A target substitution energy among chlorine-doped crystals

Among 11 chlorine-doped crystals I want to find one with a substitution energy of 3.5 eV, within 0.2 eV. The substitution energy is computed with PBE in the unnamed plane-wave code for one candidate after another. Earlier calculations give me the distance to the site's neighbours for each candidate, as follows.

| candidate | crystal structure | defect | mean distance to neighbours (Å) |
|---|---|---|---|
| CdS | P6_3mc | Cl-doped, cell of 48 atoms | 2.818 |
| W2MoN3 | R32 | Cl-doped, cell of 24 atoms | 2.439 |
| MnZn2Te3 | Imm2 | Cl-doped, cell of 36 atoms | 2.879 |
| GaIn3O6 | R3 | Cl-doped, cell of 40 atoms | 2.496 |
| Ba2ScTaO6 | P4/mmm | Cl-doped, cell of 40 atoms | 2.459 |
| ZrB2 | P6/mmm | Cl-doped, cell of 24 atoms | 2.352 |
| GeSnSb2Te5 | Cm | Cl-doped, cell of 36 atoms | 3.164 |
| LuScAl2O6 | P-3m1 | Cl-doped, cell of 30 atoms | 2.210 |
| Zn3CdTe2SeS | Cm | Cl-doped, cell of 32 atoms | 2.888 |
| Ti3O | P-31c | Cl-doped, cell of 48 atoms | 2.305 |
| Zr5C2N3 | R-3m | Cl-doped, cell of 40 atoms | 2.523 |

Within chlorine-doped crystals, earlier results point to a trend: the distance to the site's neighbours and the substitution energy mostly move in opposite directions. I choose the next candidate with this in mind.

1. To begin, I calculate Cl-doped Ti3O and obtain a substitution energy of 5.1 eV.
2. Since the value lies above the target, I choose a crystal with a larger distance to the site's neighbours. This is Cl-doped GaIn3O6 (2.496 Å), which gives 3.2 eV.
3. Drawing a straight line through the two latest points, I expect the target at a distance to the site's neighbours of about 2.466 Å. I take Cl-doped Ba2ScTaO6, at 2.459 Å, the nearest one left, and obtain 3.4 eV.

That meets the target 3.5 eV within the tolerance, so the search ends with this crystal.